For CoPd (WC type), we search for the strain along [0001] under uniaxial stress that brings the transverse strain to 0.19 % within 0.04 %. Each run is a PBEsol calculation in VASP 6.6.1. Only the settings -1.5, -0.75, +0.75 and +1.5 % can be computed, and the search is restricted to these values.

The search begins at -1.5 %, with a result of 0.40 %. The result so far is too high, and a crystal that is stretched in one direction usually shrinks across it. On that basis the search continues with +0.75 %, which returns -0.19 %. A straight line through the last two runs reaches the target at about -0.70 %. The nearest available setting is -0.75 %, which gives 0.20 %. This meets the target of 0.19 % within the tolerance, so no further runs are needed.